## Setting the density of ScAlGa2N4 (R3m) by adjusting the biaxial strain in the (0001) plane

Using VASP at the PBE level, I search for the biaxial strain in the (0001) plane that brings the density of ScAlGa2N4 (R3m) to 5.513 g/cm³, with a tolerance of 0.010 g/cm³. For this question I was limited to -0.8, 0, +0.8 and +1.6 %.

A first calculation at 0 % results in 5.613 g/cm³.

At this point my result was too high. It is known that stretching a crystal usually lowers its density, so the next setting I chose was +1.6 %, and it yielded 5.466 g/cm³.

A straight line through the last two runs reaches the target at about +1.09 %. The nearest available setting is +0.8 %, which gives 5.539 g/cm³.

I end this search without a suitable setting. The target of 5.513 g/cm³ falls between the results of the neighbouring settings +0.8 % and +1.6 %, and both lie outside the tolerance. The better of them is +0.8 %, giving 5.539 g/cm³. A straight-line estimate between them puts the target near +1.08 %.